The pressure is varied until the calculated band gap of NaCl (rock salt) comes within 0.030 eV of 6.196 eV. All runs use r2SCAN in VASP. No settings other than 0, 1, 2, 3 and 4 GPa are accessible to calculation.

The first run, at 0 GPa, gives 6.041 eV. The value from the first run was too low, and that run already used an extreme setting. So the search can only go one way. 2 GPa comes next and gives 6.328 eV. A straight line through the last two runs reaches the target at about 1.1 GPa. The nearest available setting, 1 GPa, gives 6.189 eV. This result lies within the tolerance, and the search ended.